This record follows a search through 15 crystals of space group Cm for a minimum direct gap of 1.135 eV, within 0.060 eV. Each candidate is calculated in turn with r2SCAN+rVV10, using VASP.

Earlier calculations provide the mean nearest-neighbour distance for all candidates. They are collected here.

```json
[
  {"candidate": "Zr2Se3S", "mean nearest-neighbour distance (Å)": 2.628},
  {"candidate": "Zn4Te3S", "mean nearest-neighbour distance (Å)": 2.486},
  {"candidate": "CdSn5O6", "mean nearest-neighbour distance (Å)": 2.173},
  {"candidate": "Al3InB2N6", "mean nearest-neighbour distance (Å)": 1.660},
  {"candidate": "ZnPbSe2", "mean nearest-neighbour distance (Å)": 2.506},
  {"candidate": "MoSn2Se3S3", "mean nearest-neighbour distance (Å)": 2.519},
  {"candidate": "W2Te3S", "mean nearest-neighbour distance (Å)": 2.564},
  {"candidate": "W4Se7S", "mean nearest-neighbour distance (Å)": 2.502},
  {"candidate": "Y2AlBN4", "mean nearest-neighbour distance (Å)": 1.773},
  {"candidate": "Sn8TeO7", "mean nearest-neighbour distance (Å)": 2.167},
  {"candidate": "Au3AsSeS2", "mean nearest-neighbour distance (Å)": 2.337},
  {"candidate": "AlB2AsN2", "mean nearest-neighbour distance (Å)": 1.606},
  {"candidate": "YSc4InN6", "mean nearest-neighbour distance (Å)": 2.228},
  {"candidate": "GeSnS2", "mean nearest-neighbour distance (Å)": 2.563},
  {"candidate": "HfTiSe2S2", "mean nearest-neighbour distance (Å)": 2.497}
]
```

Earlier results for crystals of space group Cm show that those with a larger mean nearest-neighbour distance mostly have a smaller minimum direct gap. This guides the choice of the next candidate.

Starting with Zr2Se3S, we obtain 0.756 eV. Too low. Moving to a smaller mean nearest-neighbour distance, the search takes Zn4Te3S, at 2.486 Å, which returns 1.104 eV. So this is the crystal that was looked for, and no further candidates need to be checked.